# Which pressure gives ZnSe2C2 (Pc) the wanted lattice parameter c

The question here is which pressure brings the lattice parameter c of ZnSe2C2 (Pc) to 6.68 Å, within 0.01 Å. I ran PBEsol in GPAW to find it. The available runs cover 0, 2, 4, 6 and 8 GPa and nothing in between.

At 0 GPa the result is 6.84 Å. With the value too high, I used what is known from physics: pressure usually shortens the lattice parameters. That pointed me to 4 GPa, and the run gave 6.75 Å. Drawing a straight line through the last two results puts the target at about 7.1 GPa. At 8 GPa, the nearest setting I can use, the result is 6.68 Å. This lies close enough to the target of 6.68 Å, and I stopped after three runs.

I list the runs below in the same order as I carried them out.

| pressure (GPa) | c (Å) |
|---|---|
| 0 | 6.84 |
| 4 | 6.75 |
| 8 | 6.68 |